**Finding the strain along [0001] under uniaxial stress at which KNbO3 (R3m) has the wanted band gap**

For KNbO3 (R3m), the task is to tune the strain along [0001] under uniaxial stress until the band gap is 2.305 eV, within 0.010 eV. Each setting is calculated with LDA (VWN) in FLEUR MaX-R8.1. We did not relax the structures with the same method. They had been relaxed with PBE before these calculations. The available settings are -2, -1, 0, +1 and +2 %, and any answer must come from this list.

The search begins at 0 %, with a result of 2.382 eV. That is too high, and one run does not tell us which way to go, so we made a second run at -1 %. It gives 2.327 eV. We are closer but not there yet, so we continued in the same direction to -2 %. It gives 2.271 eV. No available setting meets the tolerance. The neighbours -2 % and -1 % bracket the target of 2.305 eV, yet both miss it. Of the two, -1 % comes closest with 2.327 eV, and interpolating linearly between them puts the target near -1.4 %.

All runs mentioned above appear in the table below, in the same order in which they were made.

```
strain (%)  band gap (eV)
0                   2.382
-1                  2.327
-2                  2.271
```